Question: at which strain along [010] under uniaxial stress does the uniaxial stress of KHf2BiO6 (Pmm2) reach 2.938 GPa, within 0.600 GPa? Answered by calculations with SCAN in VASP 6.6.1. Only the settings -3, -1.5, +1.5 and +3 % are available for calculation.

At -1.5 %, the first run gives -3.288 GPa. It is known that more stretching needs more tensile stress. With the value too low, the search moves to +1.5 %, which gives 3.172 GPa.

The target is 2.938 GPa, and this result is within the tolerance. Total: two runs. For exactly 2.938 GPa, interpolation between runs points to about +1.39 %.